This section looks at the lattice parameter b of In3Cu3Ag4 (Amm2). We look for the pressure where it equals 2.852 Å, within 0.008 Å. All runs use PBEsol in VASP. The runs are limited to 0, 5, 10 and 20 GPa.

We begin with a run at 0 GPa. It gives 2.945 Å. The result was too high, so the setting had to change. From physics, pressure usually shortens the lattice parameters. This points to 10 GPa, which gave 2.848 Å. The run at 10 GPa gives 2.848 Å. This meets the target of 2.852 Å. It took two runs in total.